# Tuning the maximum zone-centre phonon frequency without LO shift of SnSe (single layer) by biaxial strain in its plane

I wanted to know at which biaxial strain in its plane the maximum zone-centre phonon frequency without LO shift of SnSe (single layer) reaches 154.76 cm⁻¹, within 1.00 cm⁻¹. I answered this with calculations using SevenNet-0 in SevenNet 0.13.0. Calculations are possible at 0, +1.5, +3 and +6 % only, and at no other setting.

I started at 0 %, which gives 146.51 cm⁻¹. The first run was at an extreme setting and gave a value that was too low. Only settings on one side of it remain, so I continued with +3 %, which gives 160.87 cm⁻¹. The linear estimate from the last two runs is about +1.7 %. I used +1.5 %, the nearest setting available, and it gives 154.32 cm⁻¹. The result meets the target of 154.76 cm⁻¹ within the tolerance, so the search ends after three runs.